The task: find the biaxial strain in the (0001) plane that gives BAs (wurtzite) a volume per atom of 12.499 Å³, within 0.060 Å³. We use GFN1-xTB in tblite. The available runs use -2.4, -1.2, 0, +1.2 and +2.4 %, and nothing lies in between.

The search begins at 0 %, which gives 13.066 Å³.

So far the value is too high. We know that stretching a crystal usually gives it more volume. This points to -1.2 % as the next setting, and it yields 12.785 Å³.

The last two runs, joined by a straight line, point to about -2.4 %. At -2.4 %, the nearest available setting, we find 12.513 Å³.

The search ends here, since the result matches 12.499 Å³ within the tolerance.